The task is to find which of 14 crystals of space group Cm that contain sulfur has a band gap of 0.67 eV, within 0.04 eV. The band gap is calculated for one candidate at a time with PBE in GPAW. Values of formation energy for each candidate, from earlier calculations, are listed below.

\begin{tabular}{lr}
\hline
candidate & formation energy (eV/atom) \\
\hline
ZnPb2Se2S & -0.5204 \\
Cs5AgSe2S & -0.8577 \\
ZnCd3Te2SeS & -0.5330 \\
Rb2K2Se3S3 & -0.7927 \\
In4Se2SBr & -0.3858 \\
Ge2SnTe2S & -0.1883 \\
SiGe2SnS5 & -0.2697 \\
In4Se2SI & -0.3416 \\
Tl3Se2SN & 0.1076 \\
K2Pt4Se3S3 & -0.6632 \\
MgPb4Se2S3 & -0.6827 \\
In4Se2SCl & -0.4134 \\
SrSiGe2S5 & -0.6213 \\
Ge2As2Te4S & -0.0238 \\
\hline
\end{tabular}

Among crystals of space group Cm that contain sulfur, a higher formation energy has mostly been found together with a smaller band gap in earlier results. This trend is used to select candidates.

For Ge2SnTe2S, the first candidate, the calculated band gap is 0.60 eV.

Since the value is below the target, SiGe2SnS5 is chosen next for its lower formation energy of -0.2697 eV/atom. It yields 0.64 eV.

This is the required crystal. The search is complete after two runs.